Which of 14 crystals of space group P-42_1c has a density of 6.4 g/cm³, within 0.3 g/cm³? We calculate the density for one candidate at a time, with PBEsol in VASP 6.6.1. We already know the mean atomic mass of all candidates. Here it is.

```
candidate  mean atomic mass (u)
In2O3                        56
Na3PS4                       29
Na3AsS4                      34
Sb2O3                        58
Na3PSe4                      52
Pd4S                         92
In4S                         98
TlPO3                        57
Pd4Se                       101
Na3AsSe4                     57
In4Te                       117
Y2O3                         45
Sc2O3                        28
Bi2O3                        93
```

A rule of thumb guides the next pick. In earlier results for crystals of space group P-42_1c, those with a higher mean atomic mass mostly have a higher density.

First up is Na3PSe4, with a density of 3.6 g/cm³.

Too low. Pd4S has a higher mean atomic mass, namely 92 u, so it comes next. It gives 10.5 g/cm³.

Draw a straight line through the last two points. It reaches the target at a mean atomic mass of roughly 68 u. Sb2O3, at 58 u, is the closest match left. It gives 6.4 g/cm³.

That is close enough to 6.4 g/cm³. The search among the crystals ends here.